**Required pressure for a target mean nearest-neighbour distance in MoTe2O9 (P-3m1)**

For MoTe2O9 (P-3m1), which pressure gives a mean nearest-neighbour distance of 1.8772 Å within 0.0010 Å? Calculations with PBEsol in VASP answer this. The calculations cover 0, 3, 6 and 9 GPa. No other settings are available.

First run, at 0 GPa: 1.8866 Å. Current result: too high. From physics, pressure usually brings the atoms closer together. So the search moves to 6 GPa. Result: 1.8697 Å. A straight line through the last two runs reaches the target at about 3.3 GPa. The nearest available setting is 3 GPa. It gives 1.8778 Å. The result is close enough to 1.8772 Å. The search ends here, after three runs.